# Comparing crystals of three elements against a target maximum zone-centre phonon frequency without LO shift

Which of 14 crystals of three elements has a maximum zone-centre phonon frequency without LO shift of 749.84 cm⁻¹, within 40.00 cm⁻¹? The maximum zone-centre phonon frequency without LO shift is calculated for one candidate at a time, with SevenNet-l3i5+D3(BJ) in SevenNet 0.13.0.

The known values of the mean atomic mass for all candidates are as follows.

| candidate | structure | mean atomic mass (u) |
|---|---|---|
| HgCdSe2 | P-4m2 | 117.74 |
| CaIn2Te4 | I-4 | 111.45 |
| YTaO4 | P-4m2 | 55.64 |
| LaH2F | P6/mmm | 39.98 |
| Y3SbO6 | R3 | 48.45 |
| GeC3O8 | C2 | 19.72 |
| Na3Ag2Cl5 | C2/m | 46.20 |
| ZnI2O6 | P3 | 46.13 |
| Sn4Se5S3 | Cm | 80.49 |
| SiPbS4 | P-4m2 | 60.59 |
| MgSiAs2 | I-42d | 50.56 |
| MgHgI4 | P-4m2 | 122.08 |
| Sc4AlN5 | R-3m | 27.68 |
| VSbBr8 | P2 | 81.19 |

Earlier results indicate that, for crystals of three elements, the maximum zone-centre phonon frequency without LO shift is mostly lower where the mean atomic mass is higher. The choice of candidates follows this pattern. The search begins with VSbBr8. Its maximum zone-centre phonon frequency without LO shift is 328.43 cm⁻¹. To bring the value up, the search moves to a lower mean atomic mass. With 46.20 u, Na3Ag2Cl5 is chosen, and it gives 198.54 cm⁻¹. For Na3Ag2Cl5, the result moved away from the target. This shows that the mean atomic mass is not the whole story. The search goes on from here. Since the value is too low, we turn to GeC3O8, with a lower mean atomic mass of 19.72 u. The result is 1174.37 cm⁻¹. A linear estimate based on the last two results points to a mean atomic mass of about 31.24 u, and Sc4AlN5, the nearest remaining candidate at 27.68 u, yields 764.04 cm⁻¹. The result is close enough to 749.84 cm⁻¹, so this crystal is the one the search was looking for.